### A target formation energy among crystals of four elements

Problem: which of 16 crystals of four elements has a formation energy of -1.45 eV/atom, within 0.10 eV/atom? The formation energy is calculated with MACE-MPA-0 in MACE 0.3.16, one candidate at a time.

From earlier calculations, the volume per atom of every candidate is known. The values are:

\begin{tabular}{lrr}
\hline
candidate & structure & volume per atom (Å³) \\
\hline
LiHf2InO6 & Pmm2 & 14.623 \\
BaCaHf2O6 & P4mm & 14.527 \\
Zn2AlCuTe4 & I-42m & 29.131 \\
Hf2Ti2NbN5 & Imm2 & 10.796 \\
RbPH2O4 & Fdd2 & 13.876 \\
AlAgRhRu & F-43m & 14.896 \\
Zr2GeSnO8 & I-42m & 11.272 \\
Zr3Hf2Pb5O15 & R3m & 15.064 \\
LiMg2Sc3In2 & P-4m2 & 22.058 \\
MgNb2Pb3O9 & P-3m1 & 13.690 \\
Zr2TiSiO8 & C2/m & 11.229 \\
SrIn2SbP & P6\_3mc & 30.966 \\
MgZn3Cd2O6 & Pmmm & 11.371 \\
ErNiRuSi2 & I-4m2 & 15.728 \\
Lu2TiAlO6 & I4/m & 10.573 \\
YScIn2N4 & I-4m2 & 13.108 \\
\hline
\end{tabular}

The choice is guided by earlier results for crystals of four elements: in these, a larger volume per atom mostly comes with a higher formation energy.

The first candidate is LiMg2Sc3In2. Its formation energy comes out at -0.27 eV/atom. Too high. Next is a crystal with a smaller volume per atom, namely ErNiRuSi2 (15.728 Å³), which gives -0.87 eV/atom. The last result is too high, so the next candidate has a smaller volume per atom: YScIn2N4, with 13.108 Å³. It gives -0.75 eV/atom. For YScIn2N4, the value moved away from the target. This shows that the volume per atom is not the only factor. We continue. Since the value exceeds the target, we move to a smaller volume per atom and take Lu2TiAlO6, whose volume per atom is 10.573 Å³. The result is -3.32 eV/atom. A straight line through the last two results puts the target at a volume per atom of about 12.418 Å³. Of the remaining candidates, MgZn3Cd2O6 comes nearest (11.371 Å³). It gives -1.49 eV/atom. This crystal meets the target -1.45 eV/atom within the tolerance, so it is the one sought. The search ends after five runs.